Lattice parameter c of InAuTeSe (P3m1) as a function of pressure

Which pressure gives InAuTeSe (P3m1) a lattice parameter c of 7.164 Å within 0.020 Å? Calculations with PBE in VASP answer this. The accessible settings are limited to 0, 2, 4, 6 and 8 GPa.

Starting from 0 GPa gives 7.335 Å.

The current value is too high. It is known that pressure usually shortens the lattice parameters. Accordingly, 2 GPa comes next and yields 7.168 Å. This meets the target within the tolerance, which ends the search.